Exercise: at which share of P replaced by C does the lattice parameter b of Al5GaAs2P4 (Cm) reach 3.8114 Å, within 0.0060 Å? We answer this with calculations using GFN1-xTB in tblite. A calculation is possible at 0, 8.33, 12.5 and 25 %, but at no other setting.

The first run is at 8.33 %. It gives 3.8886 Å. Too high. With one point we cannot tell which way to move. So we try 12.5 %. The result is 3.8533 Å. Right direction, not far enough. Next is 25 %, which gives 3.8094 Å. This is within the tolerance, so the search ends. The exact target of 3.8114 Å would lie at about 24.43 %, by interpolation between the runs.